Which of 13 crystals of space group P4/mmm has a quasiparticle mass enhancement of 1.12 within 0.06? Candidates are calculated one after the other with PBEsol+DMFT in w2dynamics 1.1.5 on the bands of Quantum ESPRESSO 7.5. The input structures were relaxed with PBEsol prior to this work. DMFT describes the paramagnet at 600 K.

Values of maximum lasting d-shell moment for each candidate, from earlier calculations, are listed below.

| candidate | max. lasting moment of a d shell (μB) |
|---|---|
| Sc2InCo | 0.448 |
| MnFeIr6 | 1.090 |
| FeSi2 | 0.160 |
| Sc2GaCo | 0.452 |
| LuGa5Co | 0.064 |
| Sc2AlCo | 0.444 |
| NbV3 | 0.423 |
| NiAg | 0.437 |
| CoPt | 1.217 |
| Fe2Ni2Ir5Si | 1.200 |
| Ga2CoNi | 0.186 |
| NiPt | 0.313 |
| Ti2Al5Co | 0.487 |

Earlier results for crystals of space group P4/mmm show that those with a larger maximum lasting d-shell moment mostly have a larger quasiparticle mass enhancement. This guides the choice of candidates. First run: NbV3, with a quasiparticle mass enhancement of 1.35. Above target. Next is NiPt, with a smaller maximum lasting d-shell moment (0.313 μB). Result: 1.60. NiPt moved the result away from the target. The maximum lasting d-shell moment is evidently an incomplete guide, and the search continues. Since the value is above the target, LuGa5Co is chosen next for its smaller maximum lasting d-shell moment of 0.064 μB. It yields 1.10. This is the required crystal. The search is complete after three runs.